**Matching a given mean nearest-neighbour distance among crystals that contain magnesium**

The mean nearest-neighbour distance of 11 crystals that contain magnesium is calculated one candidate at a time, with r2SCAN+rVV10 in VASP, until one comes within 0.0300 Å of 2.4914 Å. The candidates and their known mean atomic mass are listed below.

| candidate | structure | mean atomic mass (u) |
|---|---|---|
| Mg2SbBr | R3m | 62.57 |
| BaMg2As2 | P-3m1 | 67.16 |
| MgCd2Te3 | I-4m2 | 105.32 |
| MgHfBi2 | R-3m | 155.19 |
| Mg3CdSeS3 | R3m | 45.06 |
| MgCdGe2O4 | P4mm | 43.25 |
| MgO | P4/mmm | 20.15 |
| MgTe | zinc blende | 75.95 |
| MgTe | R3m | 75.95 |
| MgGe4SnO6 | Pmm2 | 44.13 |
| Mg2Ge2Te3Se3 | Cm | 81.36 |

In selecting candidates, use was made of the observation that crystals that contain magnesium with a higher mean atomic mass mostly have a larger mean nearest-neighbour distance, according to earlier results.

Starting with MgGe4SnO6, the calculated value is 1.9718 Å. The value falls short of the target. The next candidate therefore has a higher mean atomic mass: MgCd2Te3, at 105.32 u, which gives 2.8044 Å. From the last two results, a linear estimate gives a mean atomic mass of roughly 82.32 u. The nearest remaining candidate, Mg2Ge2Te3Se3, has 81.36 u and gives 2.6369 Å. The straight line through the two latest results indicates a mean atomic mass of about 60.55 u. Among those left, Mg2SbBr, at 62.57 u, is nearest. It yields 2.7203 Å. The result for Mg2SbBr moved away from the target, contrary to the rule of thumb, so the mean atomic mass does not alone determine the outcome. The search continues. Since the result is too high, Mg3CdSeS3 is chosen next for its lower mean atomic mass of 45.06 u. Its calculated value is 2.4729 Å. As the result lies within the tolerance, the search ended with this crystal.